## Search among crystals that contain calcium for a chosen mean nearest-neighbour distance

PBE calculations in GPAW 26.7.0 are used to find, among 8 crystals that contain calcium, one with a mean nearest-neighbour distance of 2.708 Å. A result within 0.020 Å counts as a match. Candidates are calculated one by one.

Each candidate is listed below with its mean atomic mass, which is already known.

```
candidate,mean atomic mass (u)
CaMg3F8 (Pm-3m),22.08
CaGa4 (C2/m),63.79
Ca3NF3 (Pm-3m),27.32
CaSnSO2 (P4/mmm),44.57
CaCu5 (P6/mmm),59.63
CaIn2As2 (P6_3/mmc),83.91
Ca4TeCI2 (C2/m),69.22
Ca2CdPd (Amm2),74.75
```

Earlier results for crystals that contain calcium show that a higher mean atomic mass mostly goes with a larger mean nearest-neighbour distance. This guides the choice of candidates.

The first run is for CaMg3F8. Its mean nearest-neighbour distance is 2.210 Å. This is too low. A crystal with a higher mean atomic mass is next: CaGa4, with 63.79 u. It gives 2.703 Å. The crystal meets the target. No further candidates are needed.